Target: a density of 8.395 g/cm³ for ZrHfO4 (Pc), with a tolerance of 0.040 g/cm³. We vary the pressure and calculate each case with PBE in CP2K 2026.2. The available runs are at 0, 4, 8, 12 and 16 GPa only.

The first calculation is at 8 GPa, and it gives 8.211 g/cm³. So far the result is too low. The physics helps here: pressure raises the density. Following that, we run 12 GPa and obtain 8.421 g/cm³. That lands within the tolerance around the target 8.395 g/cm³, and we stop. If we interpolate, the exact value 8.395 g/cm³ falls at roughly 11.50 GPa.